From 15 films that contain zirconium, a crystal with an electron affinity of 2.759 eV, within 0.100 eV, is to be found. Candidates are calculated singly with PBEsol in Quantum ESPRESSO.

From previous calculations, the band gap is available for each candidate. These values are given below.

| candidate | crystal structure | film | band gap (eV) |
|---|---|---|---|
| Zr2HfS6(0001) | P-3m1 | 8.7 Å | 0.4 |
| Sr2ZrTiO6(100) | I4/m | 8.4 Å | 3.0 |
| Zr3Ge2O10(001) | – | 8 Å, Ge at the surface | 2.6 |
| BaCaZr2O6(100) | Imm2 | 11.7 Å | 3.8 |
| ZrHfSeO3(010) | – | 10 Å, Se at the surface | 1.9 |
| ZrSiC2(11-20) | R3m | 9.9 Å | 0.8 |
| Zr2Hf3O10(001) | – | 8 Å, Zr at the surface | 3.1 |
| ZrHfO4(001) | P2/c | 5.3 Å | 3.8 |
| Zr3Hf3Se4O8(001) | – | 8 Å, Se at the surface | 1.5 |
| Ca2ZrGeB2P2(100) | – | 8 Å, Zr at the surface | 0.3 |
| ZrGeSO3(001) | – | 10 Å, S at the surface | 1.1 |
| ZrGeO4(101) | I4_1/a | 13.3 Å | 3.4 |
| ZrSO(001) | P2_13 | 8.5 Å | 2.0 |
| BaZrS3(100) | Pnma | 7.1 Å | 1.6 |
| Li2ZrN2(10-11) | P-3m1 | 5.0 Å | 1.6 |

The choice is guided by a trend seen in earlier results for films that contain zirconium: as the band gap rises, the electron affinity mostly falls.

First, Ca2ZrGeB2P2(100) is calculated. Its electron affinity is 3.026 eV. Too high. A larger band gap is chosen next, that of Zr2HfS6(0001) (0.4 eV), which yields 4.794 eV. The value for Zr2HfS6(0001) departs from the target despite the rule of thumb, indicating that the band gap is not decisive by itself. The search proceeds. Since the value is too high, ZrSO(001) is calculated next for its larger band gap of 2.0 eV. The result is 2.898 eV. This is too high, so a crystal with a larger band gap is taken next: Zr3Ge2O10(001), with 2.6 eV. It gives 4.433 eV. Contrary to the rule of thumb, Zr3Ge2O10(001) lies further from the target, which shows that the band gap alone does not decide. The search goes on. Since the value is too high, BaCaZr2O6(100) is calculated next for its larger band gap of 3.8 eV. The result is 1.690 eV. From a straight line through the two latest results, a band gap of about 3.3 eV is expected. Of the remaining crystals, ZrGeO4(101) (3.4 eV) is nearest, giving 2.708 eV. The search among the crystals ends here, since this one fulfils the condition.